This search runs through 11 crystals with the spinel structure that contain sulfur one at a time, calculating the formation energy with r2SCAN in VASP, until one gives −0.885 eV/atom within 0.060 eV/atom. Each candidate has a mean nearest-neighbour distance from earlier calculations. These are listed below.

| candidate | mean nearest-neighbour distance (Å) |
|---|---|
| CuRh2S4 | 2.300 |
| Al2CdS4 | 2.442 |
| Y2CdS4 | 2.619 |
| Co2CuS4 | 2.242 |
| Sc2ZnS4 | 2.419 |
| Sc2CdS4 | 2.546 |
| Cr2FeS4 | 2.328 |
| MgSc2S4 | 2.488 |
| ZnIn2S4 | 2.447 |
| CaCo2S4 | 2.356 |
| La2CdS4 | 2.697 |

Among crystals with the spinel structure that contain sulfur, a larger mean nearest-neighbour distance has mostly gone with a lower formation energy in earlier results. The search uses this as a guide.

The calculation for MgSc2S4 comes first and yields −2.074 eV/atom.

The result falls short of the target. Next comes Co2CuS4, whose mean nearest-neighbour distance is smaller at 2.242 Å. Result: −0.534 eV/atom.

By a linear estimate, the target corresponds to a mean nearest-neighbour distance of about 2.298 Å. Among the remaining crystals, CuRh2S4 at 2.300 Å is closest. It gives −0.585 eV/atom.

The value is too high. The candidate Cr2FeS4 has a larger mean nearest-neighbour distance, 2.328 Å, and its result is −0.926 eV/atom.

This crystal is the one sought, and the search stops after four runs.